Which of 14 films that contain bromine has an electron affinity of 1.86 eV, within 0.10 eV? We calculate the electron affinity for one candidate at a time with PBE in GPAW. The crystal structures had been relaxed beforehand with PBEsol.

Each candidate's band gap has been calculated before, and the values are gathered here.

```
candidate	crystal structure	film	band gap (eV)
Cu2BrCl(010)	Pmc2_1	19.9 Å	0.868
CsBrF6(11-20)	R-3	8.0 Å	3.948
KTlBr2(11-20)	P-3m1	4.5 Å	3.401
Ag2BrCl(11-20)	R-3m	7.9 Å	1.045
Cs2TiBr2Cl4(110)	Imm2	18.0 Å	1.740
Ge4Br(111)	–	13 Å, H-capped, Br at the surface	0.239
Na5Br2Cl3(001)	C2/m	12.8 Å	4.504
Li2BrCl(11-20)	P3m1	8.0 Å	5.367
LiCrPBr(11-20)	P3m1	7.0 Å	0.236
NaBr(110)	rock salt	12.5 Å	3.699
CdBiBrO2(010)	P2_1/m	4.2 Å	3.072
LiAg2BrCl2(11-20)	P3m1	3.8 Å	2.680
RbTiPBr2(11-20)	P-6m2	8.4 Å	0.151
Ag2IBr(11-20)	R3m	6.7 Å	1.952
```

Looking at earlier results for films that contain bromine, a larger band gap usually comes with a smaller electron affinity. The search makes use of this.

Our first calculation, for LiAg2BrCl2(11-20), yields 3.45 eV.

That is too high, so we turn to a crystal with a larger band gap: Na5Br2Cl3(001), whose band gap is 4.504 eV. It gives 2.12 eV.

A linear estimate through the two most recent results gives a band gap of about 4.861 eV. Of the candidates still available, Li2BrCl(11-20) lies nearest at 5.367 eV, and its result is 1.86 eV.

This is the crystal we were looking for, so the search stops here.